**Selection of crystals of space group C2/m by band gap**

The aim was to find which of 12 crystals of space group C2/m had a band gap of 5.020 eV, within 0.200 eV. The band gap was calculated for one candidate at a time with LDA (VWN) in FLEUR. The structures used here had first been relaxed with PBE+D3(BJ). The table below gives the known mean atomic mass of each candidate.

```
candidate    mean atomic mass (u)
Sn3Se2S4                    71.37
TaTe2                      145.38
CaCdBr4                     78.68
ZrSnSe4                     87.64
ZrSnS4                      56.36
PtSnS4                      73.67
GaCuBr4                     75.48
LiBiBr4                     89.26
AlCl3                       33.33
YCl3                        48.81
ZrHfO4                      55.62
Hg3Bi2S2Cl8                 91.16
```

Among crystals of space group C2/m, a higher mean atomic mass mostly went with a smaller band gap in earlier results, and the search made use of this.

The first candidate was ZrSnS4, with a band gap of 0.000 eV. The result was below the target, and the next candidate was chosen with a lower mean atomic mass. This was AlCl3 (33.33 u), which gave 4.881 eV. With this, the crystal matching 5.020 eV had been found, after two runs.